Target: a minimum direct gap of 2.78 eV, with a tolerance of 0.20 eV. Candidates: 10 crystals of space group C2. Each is calculated in turn with PBEsol in the unnamed code. For each candidate, the formation energy from earlier calculations is listed here.

```
candidate      formation energy (eV/atom)
GeC3O8                            -1.1316
Si2CO6                            -2.2061
Zn6TeS5                           -0.7301
Zn5Se2S3                          -0.7607
Cd2Sn2AsP3                        -0.0916
AlGaCu2Te2Se2                     -0.3724
AlGaCu2Se2S2                      -0.6223
Mg2Cd2HgTeSe4                     -0.6862
LaYTa2O8                          -3.3038
Li4ZrCO6                          -2.2279
```

Earlier results for crystals of space group C2 show that those with a higher formation energy mostly have a smaller minimum direct gap. We use this to guide the choice.

First up is AlGaCu2Te2Se2, which gives 0.40 eV.

Because the result is too low, GeC3O8 is calculated next. Its formation energy of -1.1316 eV/atom is lower, and it yields 4.17 eV.

A linear estimate based on the last two results gives a formation energy of about -0.8517 eV/atom. The closest remaining candidate, Zn5Se2S3 with -0.7607 eV/atom, gives 1.70 eV.

The search comes up empty this time. Every result so far, together with the rule we followed, points to a formation energy between -1.1316 eV/atom and -0.7607 eV/atom for the wanted crystal. Yet no untried candidate has a value in that window. Zn5Se2S3 came closest, with 1.70 eV.